At which strain along [010] under uniaxial stress does the Fermi velocity of ZrTaGe2 (Pmm2) reach 4.61 ×10⁵ m/s, within 0.04 ×10⁵ m/s? WC calculations in Quantum ESPRESSO answer this. All crystal structures are those relaxed with PBEsol before the present runs. The entries for this crystal cover -2.4, -1.6, -0.8 and 0 % and no other settings.

At −0.8 %, the starting point, the result is 5.28 ×10⁵ m/s.

The value is above the target. With one point the direction is unknown, so the next run is at −1.6 %, giving 4.99 ×10⁵ m/s.

The last two results, joined by a straight line, point to about −2.65 %. At −2.4 %, the nearest setting, the result is 4.62 ×10⁵ m/s.

The result meets the target of 4.61 ×10⁵ m/s within the tolerance. The search is complete.